To determine which of 10 crystals that contain scandium has a formation energy of -1.01 eV/atom (tolerance 0.10 eV/atom), successive SevenNet-l3i5 calculations were performed in SevenNet, one candidate at a time. For reference, the previously calculated mean nearest-neighbour distance of each candidate is given in the table.

| candidate | mean nearest-neighbour distance (Å) |
|---|---|
| Sc3Ti2N3O4 (Immm) | 1.97 |
| Sc2GaN3 (P3m1) | 2.04 |
| Sc2O3 (R-3c) | 2.08 |
| MgScGa3CdO8 (R3m) | 2.04 |
| Cs2LiScCl6 (R-3m) | 2.76 |
| ScVMo2 (P2/m) | 2.71 |
| Sc3InN4 (C2/c) | 2.25 |
| YScO3 (P3m1) | 2.18 |
| Sc2CO (P-6m2) | 2.19 |
| Sc4In3N7 (C2/m) | 2.26 |

For crystals that contain scandium, previous calculations indicate that those with a larger mean nearest-neighbour distance mostly also have a higher formation energy, and the next candidate was chosen on this basis.

The initial candidate was Sc2CO, whose formation energy came out at -1.80 eV/atom. Since the value was too low, Sc4In3N7 was calculated next, its mean nearest-neighbour distance of 2.26 Å being larger. The result was -0.98 eV/atom. This crystal thus satisfies the target of -1.01 eV/atom and concludes the search.